Goal: find the biaxial strain in the (10-10) plane that gives SrAuAs (P6_3/mmc) a density of 8.15 g/cm³, to within 0.03 g/cm³. Each run is a PBE calculation in VASP. We can only run the calculations at -3, -1.5, 0, +1.5 and +3 %.

First run: 0 %, giving 7.83 g/cm³. So far the result is too low. We know that stretching a crystal usually lowers its density. This points to -3 %, which gives 8.16 g/cm³. This is within the tolerance, so the search ends.